This search covers 14 crystals that contain magnesium and targets a mean nearest-neighbour distance of 2.30 Å within 0.03 Å. The mean nearest-neighbour distance is calculated for each candidate in turn, with PBE in the unnamed plane-wave code. We list the known mean atomic mass for each candidate here.

| candidate | mean atomic mass (u) |
|---|---|
| MgCoAu (Amm2) | 93.4 |
| Mg4SiSn3As8 (P3m1) | 67.6 |
| Mg2ZnCdSe4 (Pm) | 67.8 |
| Mg2Al3InS8 (R-3m) | 35.8 |
| Mg2CoGeO4 (R3m) | 30.5 |
| Mg3ZnO4 (P-43m) | 25.3 |
| MgGeO3 (R-3) | 29.0 |
| La2MgInAg4 (P4/mmm) | 106.1 |
| Mg6Zn2AlN (P4/mmm) | 31.8 |
| MgAl2O4 (Imma) | 20.3 |
| Ca2Mg4As3N (Cm) | 41.6 |
| Mg3As2 (Pn-3m) | 44.6 |
| Mg4HgO5 (R-3m) | 37.8 |
| CaMgV2P4 (P4/mmm) | 36.3 |

Earlier results for crystals that contain magnesium show that those with a higher mean atomic mass mostly have a larger mean nearest-neighbour distance, which guides our choice among them. Our first calculation, for Mg4HgO5, yields 2.16 Å. The result is below the target. Next is Mg3As2, with a higher mean atomic mass of 44.6 u, giving 2.69 Å. By a linear estimate the target lies at a mean atomic mass of about 39.6 u. Ca2Mg4As3N (41.6 u) is the nearest candidate left and gives 2.48 Å. The search closes here with no crystal found. Based on the results and the search rule, the wanted crystal should have a mean atomic mass between 37.8 u and 41.6 u. No remaining candidate lies there, and the nearest value came from Mg4HgO5, with 2.16 Å.